Among 9 boron-doped crystals, we seek one with a maximum gap near the Fermi level of 4.0 eV to within 0.2 eV, calculating the maximum gap near the Fermi level with HSE06 in the unnamed code for one candidate at a time. The distance to the site's neighbours of each candidate, known from earlier calculations, is listed below.

```
candidate  crystal structure                     defect  mean distance to neighbours (Å)
Y2Si2O7                 C2/m  B-doped, cell of 33 atoms                            1.489
Sc2Ge2O7                C2/m  B-doped, cell of 33 atoms                            1.496
ZrSiO4              I4_1/amd  B-doped, cell of 48 atoms                            1.473
Ge                  P6_3/mmc  B-doped, cell of 48 atoms                            2.141
GaIn3Sb4               I-42m  B-doped, cell of 32 atoms                            2.356
MgCu2SiS4             Pmn2_1  B-doped, cell of 32 atoms                            1.941
AlWO4                   C2/m  B-doped, cell of 36 atoms                            2.044
ZnGa2O4               spinel  B-doped, cell of 56 atoms                            1.569
SiN2                    Pa-3  B-doped, cell of 48 atoms                            1.845
```

Among boron-doped crystals, previous calculations show that a larger distance to the site's neighbours generally accompanies a smaller maximum gap near the Fermi level. The selection is informed by this correlation.

1. B-doped Ge is calculated first and gives 0.4 eV.
2. As this falls short of the target, a crystal with a smaller distance to the site's neighbours is chosen next: B-doped ZnGa2O4, with 1.569 Å, which gives 4.1 eV.

The target is reproduced within the tolerance, and this crystal is accordingly selected.